The search covers 11 crystals that contain indium. Target: a minimum direct gap of 1.4 eV, tolerance 0.1 eV. Each candidate is calculated separately with r2SCAN in GPAW. The crystal structures were relaxed beforehand with a different method, PBE+D3(BJ).

Each candidate's mean atomic mass is available in advance, as listed:

<table>
<tr><th>candidate</th><th>structure</th><th>mean atomic mass (u)</th></tr>
<tr><td>Ga2In2Se3S</td><td>P3m1</td><td>80</td></tr>
<tr><td>In4Te2SeS</td><td>P3m1</td><td>103</td></tr>
<tr><td>GaInSe2</td><td>P3m1</td><td>86</td></tr>
<tr><td>Ga4In4Se7S</td><td>P3m1</td><td>83</td></tr>
<tr><td>InSe</td><td>P6_3/mmc</td><td>97</td></tr>
<tr><td>LiInNCl</td><td>R3m</td><td>43</td></tr>
<tr><td>InTe</td><td>R3m</td><td>121</td></tr>
<tr><td>Zn3In2S6</td><td>P3m1</td><td>56</td></tr>
<tr><td>LiInBr4</td><td>Cmmm</td><td>74</td></tr>
<tr><td>GaInS2</td><td>P6_3mc</td><td>62</td></tr>
<tr><td>In4Se3S</td><td>P3m1</td><td>91</td></tr>
</table>

Within crystals that contain indium, earlier results link a higher mean atomic mass to a smaller minimum direct gap in most cases. The selection relies on this. Candidate 1: In4Se3S. Result: 0.9 eV. The result is below the target, so the next candidate has a lower mean atomic mass: GaInS2, at 62 u. It gives 1.4 eV. This crystal is the one sought. The search is complete.